# Searching crystals of space group I4mm for a target elastic constant C11

Which of 13 crystals of space group I4mm has an elastic constant C11 of 442.9 GPa, within 10.0 GPa? The elastic constant C11 is calculated for one candidate at a time with PET-MAD-S 1.6 in UPET.

From earlier calculations, the candidates have the following mean nearest-neighbour distances:

```
candidate   mean nearest-neighbour distance (Å)
HfNbVN3                                  2.1067
AlGaInN3                                 1.9978
Hf2TiC2N                                 2.2165
LaScInN3                                 2.2194
TiTaNbC3                                 2.1832
YScInN3                                  2.2570
VMoSe5                                   2.3337
LaAl3Pt                                  2.6235
Cd5TeSe2S2                               2.7079
SrPd2GeAs                                2.6915
ZrHf2C2N                                 2.2944
W2MoSi5Ge                                2.5915
BaCu2AsP                                 2.5647
```

Among crystals of space group I4mm, a larger mean nearest-neighbour distance has mostly gone with a lower elastic constant C11 in earlier results, and the search uses this.

The search starts with TiTaNbC3, which yields 466.0 GPa. The value is too high. Moving to a larger mean nearest-neighbour distance, we take LaScInN3, whose mean nearest-neighbour distance is 2.2194 Å, and obtain 274.0 GPa. This is too low, so the next candidate has a smaller mean nearest-neighbour distance: Hf2TiC2N, at 2.2165 Å. It gives 452.5 GPa. This crystal is the one that was looked for, so the search ends after three runs.